Adjusting pressure to reach a target lattice parameter a in Ga3Se3N (P-62m)

This search looks for the pressure that brings the lattice parameter a of Ga3Se3N (P-62m) to 7.21 Å within 0.04 Å. All runs use PET-OMat-S+D3(BJ) in UPET 0.3.1. At present, the calculations can be carried out at 0, 1.5, 3 and 4.5 GPa only.

The search begins at 1.5 GPa, which gives 7.41 Å. At present the value is too high. Physics tells us that pressure usually shortens the lattice parameters, so 3 GPa comes next. Its result is 7.21 Å. That is close enough to 7.21 Å, and the search stops after two runs.